**Search of point defects in crystals that contain molybdenum for a given change in volume per atom**

Which of 9 point defects in crystals that contain molybdenum has a change in volume per atom of -1.391 %, within 0.100 %? Candidates are calculated one by one with PBE+D3(BJ) in VASP. Earlier calculations supply distance to the site's neighbours for all candidates, listed below.

| candidate | crystal structure | defect | mean distance to neighbours (Å) |
|---|---|---|---|
| MoPI | P6_3mc | 12.5% Se | 2.548 |
| MoTeS | P-3m1 | Bi-doped, cell of 24 atoms | 2.864 |
| TiMoTe2S2 | P-6m2 | 25% Nb | 2.756 |
| ZrNbMo2S8 | P3m1 | Fe-doped, cell of 36 atoms | 2.332 |
| MoS2 | P6_3/mmc | N-doped, cell of 24 atoms | 2.001 |
| WMoTe2S2 | Pm | 25% As | 2.680 |
| HfMoS4 | P-6m2 | 6.25% Bi | 2.889 |
| NbMo3S8 | Imm2 | 12.5% N | 1.999 |
| ReMoSe2S2 | C2/m | 25% Sb | 2.745 |

Guide for the selection: in earlier results for point defects in crystals that contain molybdenum, distances to the site's neighbours and changes in volume per atom mostly rise together.

First candidate: ReMoSe2S2 with 25% Sb. Change in volume per atom: 2.898 %. This is too high, so a crystal with a smaller distance to the site's neighbours comes next: NbMo3S8 with 12.5% N, whose distance to the site's neighbours is 1.999 Å. It gives -1.438 %. This crystal is the one the search was looking for.